Using r2SCAN in the unnamed plane-wave code, we calculate the density of states near the Fermi level of 13 crystals of space group P-6m2 that contain molybdenum one by one until one reaches 0.91 states/eV per atom, within 0.03 states/eV per atom.

Values of the mean nearest-neighbour distance for all candidates, known from earlier calculations, are given here.

| candidate | mean nearest-neighbour distance (Å) |
|---|---|
| TiCo6Mo | 2.442 |
| NbAlMoC | 2.307 |
| Ru5Mo | 2.655 |
| CrMo3N4 | 2.105 |
| Rh9Mo | 2.670 |
| V3MoN4 | 2.079 |
| Co9Mo | 2.450 |
| TiCu2Mo | 2.659 |
| RuMo3N4 | 2.112 |
| TaMoCN | 2.096 |
| Zr2Mo3N5 | 2.197 |
| Ir9Mo | 2.704 |
| AlMoC2 | 2.014 |

For crystals of space group P-6m2 that contain molybdenum, previous results suggest a simple guide: where the mean nearest-neighbour distance is larger, the density of states near the Fermi level is mostly higher as well. The candidates are picked with this in mind.

First calculated is Ir9Mo, and the result is 1.04 states/eV per atom.

Since the result lies above the target, we turn to a crystal with a smaller mean nearest-neighbour distance. This is Ru5Mo, at 2.655 Å, and it gives 0.90 states/eV per atom.

The search ends with Ru5Mo, whose value of 0.90 states/eV per atom meets the target of 0.91 states/eV per atom. It took two runs.